### A search through crystals of space group R3 for a given minimum direct gap

Which of 14 crystals of space group R3 has a minimum direct gap of 4.8 eV, within 0.1 eV? To find out, the minimum direct gap is calculated with HSE06 in VASP, one candidate at a time. The structures themselves were not optimized in this step but had already been relaxed with PBE. What is known beforehand is the mean atomic mass of each crystal, listed in the table below.

```
candidate   mean atomic mass (u)
ScAlIn2O6                     40
LaGaBi2O6                     72
YScAlInO6                     37
Mg2GeSnO6                     34
Ga3In3WO12                    49
TiAg2WO6                      54
Sc3GaO6                       30
HfZnCdGeO6                    52
Mg2TiGeO6                     27
Sc3InO6                       35
LuY3O6                        54
Ga2InBiO6                     56
Sc3AlO6                       26
Li2NbSbO6                     32
```

In earlier calculations on crystals of space group R3, a higher mean atomic mass has mostly been accompanied by a smaller minimum direct gap, which gives the search a sensible direction. The calculation begins with TiAg2WO6 and returns 3.0 eV. The result falls short, which calls for a crystal with a lower mean atomic mass. The choice falls on Li2NbSbO6, at 32 u, and the calculation gives 4.5 eV. Drawing a straight line through the two latest results suggests a mean atomic mass of roughly 28 u. The nearest remaining candidate is Mg2TiGeO6, at 27 u, which yields 4.9 eV. This is within the tolerance of the target value, so this crystal is the answer.